Using PBEsol in VASP 6.6.1, we look for the thickness of a film with (100) faces at which TeSe5 (C2) reaches an ionisation energy of 5.71 eV, allowing a deviation of 0.02 eV. Runs exist for 5.3, 10.5, 15.8 and 21.1 Å and for no other settings, so the question has to be answered on this grid.

At 15.8 Å, the starting point, the result is 5.49 eV. The result is too low, but from one point we cannot yet see the direction. A second run at 5.3 Å gives 5.81 eV. The runs at 5.3 Å and 15.8 Å fall on either side of the target, so we try 10.5 Å between them. This yields 5.71 eV. This result is close enough to the target of 5.71 eV, and the search stops after three runs.